Finding a crystal with a chosen band gap among films with (010) faces that contain nitrogen

Out of 12 films with (010) faces that contain nitrogen, the goal is one with a band gap of 1.63 eV, within 0.10 eV. Candidates are calculated one after another with PBEsol in VASP 6.6.1.

From earlier calculations we already know the mean nearest-neighbour distance of each candidate:

| candidate | crystal structure | film | mean nearest-neighbour distance (Å) |
|---|---|---|---|
| ZnGeN2(010) | Pna2_1 | 12.8 Å | 1.872 |
| Zr2NbCN2(010) | Imm2 | 6.8 Å | 2.185 |
| Ti2Nb3CN4(010) | Immm | 4.3 Å | 2.113 |
| Sr2CN2Cl2(010) | C2/m | 10.6 Å | 2.080 |
| Al2AsN(010) | Cm | 8.9 Å | 2.003 |
| ZrNb2CN2(010) | Immm | 4.5 Å | 2.150 |
| AlGa2N3(010) | Immm | 6.2 Å | 2.053 |
| Al2In3As4N(010) | R3m | 6.0 Å | 2.386 |
| NaNO2(010) | Imm2 | 5.4 Å | 1.524 |
| Mg2Be4P3N(010) | Cm | 5.3 Å | 1.984 |
| ZrHf2CN2(010) | Imm2 | 6.8 Å | 2.207 |
| Al2PN(010) | Cm | 15.6 Å | 1.993 |

A rule of thumb from earlier work on films with (010) faces that contain nitrogen: where the mean nearest-neighbour distance is larger, the band gap is mostly smaller. This guides the choice here.

The first candidate is NaNO2(010), and its band gap comes out at 2.54 eV. That is too high, so the next candidate should have a larger mean nearest-neighbour distance: ZnGeN2(010), with 1.872 Å. It gives 1.65 eV. So this crystal is the one, found after two runs.